GaInP2 (P3m1): finding the thickness of a film with (11-20) faces that gives a chosen ionisation energy

For GaInP2 (P3m1), the ionisation energy depends on the thickness of a film with (11-20) faces. Runs with PBEsol in SIESTA are used to find where it equals 5.55 eV, within 0.02 eV. The available runs are limited to 4, 6, 8 and 10 Å.

Starting at 8 Å, we obtain 5.31 eV. With the value below the target, a probe at 4 Å follows. It returns 5.55 eV. This value is close enough to the target of 5.55 eV. No further run is needed.